I ask which of 11 crystals that contain strontium has a formation energy of -0.478 eV/atom, within 0.090 eV/atom, and calculate the formation energy for one candidate at a time with MACE-MPA-0 in MACE 0.3.16. Earlier calculations give the following values of mean nearest-neighbour distance for the candidates.

| candidate | structure | mean nearest-neighbour distance (Å) |
|---|---|---|
| SrMnSn2 | I4/mmm | 3.00 |
| SrCaRh3O8 | R3m | 2.07 |
| Ba2SrCa15 | C2/m | 3.95 |
| Sr3Ru2SnO9 | P4/mmm | 2.17 |
| SrZn2As2 | P-3m1 | 2.69 |
| SrSnO3 | Pnma | 2.18 |
| Sr2Bi2O5 | P2_1/c | 2.21 |
| BaSrCu2Ge6 | Amm2 | 2.70 |
| SrO2 | I4_1/amd | 2.14 |
| Sr2NbSnO6 | P4/m | 2.18 |
| Sr2OsGeO6 | Fm-3m | 2.10 |

I choose candidates with the help of earlier results for crystals that contain strontium: in these, the mean nearest-neighbour distance and the formation energy mostly rise together, so a larger mean nearest-neighbour distance points to a higher formation energy. The first candidate is SrCaRh3O8, and its formation energy comes out as -1.617 eV/atom. The result stays under the target, so the next candidate should have a larger mean nearest-neighbour distance. For BaSrCu2Ge6, with 2.70 Å, I get -0.328 eV/atom. A linear estimate from the last two results places the target near a mean nearest-neighbour distance of 2.63 Å. The closest remaining candidate is SrZn2As2 (2.69 Å). It gives -0.671 eV/atom. After three runs, I have not found a suitable crystal. The results and the search rule place the mean nearest-neighbour distance of the wanted crystal between 2.69 Å and 2.70 Å, and no candidate left untried lies in that interval. The nearest value I obtained was -0.328 eV/atom, for BaSrCu2Ge6.